Selecting a crystal from crystals that contain oxygen by its band gap

The aim is to find, among 14 crystals that contain oxygen, a crystal with a band gap of 7.1 eV, accepted within 0.3 eV. Each candidate is calculated separately with PBE+D3, using GPAW 26.7.0. The calculations start from structures that were relaxed earlier with PBE. The following table gives the mean atomic mass of every candidate, which is known in advance.

\begin{tabular}{lrr}
\hline
candidate & structure & mean atomic mass (u) \\
\hline
Si2SnO6 & C222 & 30 \\
ZnO & rock salt & 41 \\
SiO2 & I-4 & 20 \\
ZnGa4CdO8 & C2/m & 42 \\
SiGeSn2O8 & P2/m & 39 \\
Ge2N2O & Cmc2\_1 & 38 \\
BeO & zinc blende & 13 \\
Ge2SnO6 & C222 & 40 \\
BeO & P4\_2/mnm & 13 \\
SiO2 & fluorite & 20 \\
MgZnGe2O6 & C2/c & 33 \\
Ba2I2O & Ibam & 109 \\
BaSnP2O8 & C2/m & 37 \\
Ag5HgSbO6 & P-31c & 74 \\
\hline
\end{tabular}

Previous results for crystals that contain oxygen point to a common trend, in which candidates with a higher mean atomic mass mostly have a smaller band gap. This trend is used to pick the next candidate. The first calculation is for Ba2I2O. Its band gap comes out as 3.1 eV. The result is below the target. The search therefore moves to a crystal with a lower mean atomic mass, Ag5HgSbO6 (74 u), which gives 0.0 eV. With Ag5HgSbO6, the result moved away from the target instead of toward it. The mean atomic mass is a useful guide but not a complete one, and the search continues. To bring the value up, the next candidate should have a lower mean atomic mass. The choice is BeO (zinc blende), at 13 u, which gives 7.3 eV. This value matches 7.1 eV within the tolerance, so this crystal is the one that was looked for.